Using GPAW 26.7.0 with PBEsol, runs for Cu5PdSn2 (Pm) at different values of strain along [100] under uniaxial stress are made until the volume per atom comes within 0.004 Å³ of 14.237 Å³. Of all possible settings, only -1, -0.5, 0, +0.5 and +1 % can be used in a run.

First run at +0.5 %: 14.219 Å³. With the value too low and the fact that stretching a crystal usually gives it more volume, +1 % is the next setting to run. It yields 14.239 Å³. This meets the tolerance. Search finished.